### Finding the biaxial strain in the (001) plane that gives Si2GeO6 (C222) a chosen volume per atom

The task is to find the biaxial strain in the (001) plane at which Si2GeO6 (C222) has a volume per atom of 15.052 Å³, within 0.010 Å³, using PBE in the unnamed plane-wave code. Calculations are available only at 0, +0.75, +1.5 and +2.25 %.

At 0 %, the first run gives 14.893 Å³. The value so far is too low. Since stretching a crystal usually gives it more volume, the next setting is +1.5 %, which gives 15.055 Å³. This meets the target of 15.052 Å³ within the tolerance after two runs. Interpolating between the runs gives about +1.472 % for exactly 15.052 Å³.